**Selection of a crystal with a target refractive index from crystals of three elements**

Calculations with PBEsol in VASP are used to identify which of 11 crystals of three elements has a refractive index of 2.3, within 0.1. The candidates are treated one at a time. Earlier calculations provide the minimum direct gap for each candidate, as given in the following table.

| candidate | minimum direct gap (eV) |
|---|---|
| KTaO3 (R-3) | 4.618 |
| Al3As2P (Cmc2_1) | 1.903 |
| MgCd2S3 (Imm2) | 1.676 |
| NaLiBr2 (P4/mmm) | 4.369 |
| LuVO4 (I4_1/a) | 2.507 |
| CdAl2O4 (spinel) | 2.740 |
| K2TeO3 (P-3) | 3.691 |
| PbCO3 (Pnma) | 3.334 |
| Al4As3P (R3m) | 1.997 |
| AlPO4 (P3_121) | 5.737 |
| LuBSe3 (R-3c) | 1.870 |

Earlier results for crystals of three elements show that those with a larger minimum direct gap mostly have a lower refractive index. This guides the choice of candidates.

For KTaO3, the first candidate, the calculated refractive index is 1.9. As the value falls short of the target, the next candidate is chosen with a smaller minimum direct gap. This is K2TeO3 (3.691 eV), which yields 1.7. The result for K2TeO3 moved away from the target, contrary to the rule of thumb, so the minimum direct gap is evidently not the only factor. The search continues. With the value too low, Al4As3P is chosen next for its smaller minimum direct gap of 1.997 eV. Its result is 3.0. A straight line through the last two results puts the target at a minimum direct gap of about 2.909 eV. Of the remaining candidates, CdAl2O4 comes nearest (2.740 eV), and it gives 1.9. A straight line through the last two results puts the target at a minimum direct gap of about 2.470 eV. LuVO4 comes nearest among those left, at 2.507 eV. It gives 2.3. This crystal is therefore the one sought, and the search ends.